# A screen of crystals that contain aluminium by minimum direct gap

Among 11 crystals that contain aluminium, we seek one whose minimum direct gap is 2.40 eV within 0.20 eV, calculating candidates one by one with HSE06@PBE in GPAW 26.7.0. Before these calculations, the geometries were relaxed with PBEsol.

Each candidate comes with a known mean atomic mass, listed here.

| candidate | mean atomic mass (u) |
|---|---|
| GaAl3N4 (Pm) | 25.84 |
| LiAlSn2O6 (R3) | 36.73 |
| LaAlO3 (I4/mcm) | 42.78 |
| AlIn2As3 (Cm) | 80.23 |
| GaAlP2 (Pmn2_1) | 39.66 |
| Al3In3As4P2 (Cm) | 65.59 |
| CsAlF4 (I-4m2) | 39.31 |
| MgZnAl3GaO8 (R3m) | 26.31 |
| AlIn5As3P3 (P3m1) | 76.56 |
| Al3Si6N11 (P4bm) | 20.18 |
| AlN (WC type) | 20.49 |

The choice is guided by earlier results for crystals that contain aluminium: in these, a higher mean atomic mass mostly comes with a smaller minimum direct gap.

1. For MgZnAl3GaO8, the first candidate, the result is 5.81 eV.
2. The value is too high, which points to a higher mean atomic mass. The next candidate, Al3In3As4P2 at 65.59 u, gives 1.65 eV.
3. A value that is too low calls for a lower mean atomic mass, so GaAlP2, whose mean atomic mass is 39.66 u, is calculated next, giving 2.27 eV.

This crystal is the one sought, which ends the search after three runs.